Goal: a maximum zone-centre phonon frequency without LO shift of 223 cm⁻¹ for SrO (rock salt), within 4 cm⁻¹, by choosing the pressure. Method: SCAN, run in VASP 6.6.1. Only the settings 0, 5, 10 and 20 GPa are open to us.

The starting point is 10 GPa. There the value is 274 cm⁻¹. We are above the target. To learn the direction, a second run is needed. At 20 GPa it gives 308 cm⁻¹.

Draw a straight line through the last two results. It meets the target near -5.0 GPa. We run the nearest setting, 0 GPa, and get 221 cm⁻¹. The target was 223 cm⁻¹. This result lies within the tolerance, so we stop after three runs.